Finding the pressure at which Ba2ZrTaO6 (P4/mmm) reaches a target density

Sought: the pressure that brings the density of Ba2ZrTaO6 (P4/mmm) to 7.87 g/cm³, within 0.01 g/cm³. Each run uses PBEsol in SIESTA 5.4.2. The available settings are 0, 2.5, 5 and 7.5 GPa. No other setting can be run.

At 0 GPa, the first calculation gives 7.57 g/cm³. It is known that pressure raises the density. Because the current value is too low, the next run used 5 GPa and obtained 7.78 g/cm³.

By a straight line through the last two runs, the target lies at about 7.1 GPa. Taking the nearest setting, 7.5 GPa, the result is 7.87 g/cm³. Since the result is within the tolerance, the search ends.